Finding the share of Zn replaced by Mg that gives ZnF2 (rutile) the wanted band gap

So here's the problem: for ZnF2 (rutile), what share of Zn replaced by Mg gives a band gap of 4.6 eV, to within 0.2 eV? We'll work it out with PBEsol calculations in VASP. Runs exist for 0, 25, 50, 75 and 100 %. Those are the only settings we can pick from.

At 0 %, the first calculation comes out at 3.4 eV. So the opening run was at the edge of the range, and it gave too low a value. There is no room to go further out, which means every remaining candidate is on one side. We take 25 % next and get 3.9 eV.

If we draw a straight line through the last two runs, it reaches the target at about 60 %. The nearest setting we can use is 50 %, and that gives 4.5 eV. Since this is within the tolerance of the target value, there is no need for another run.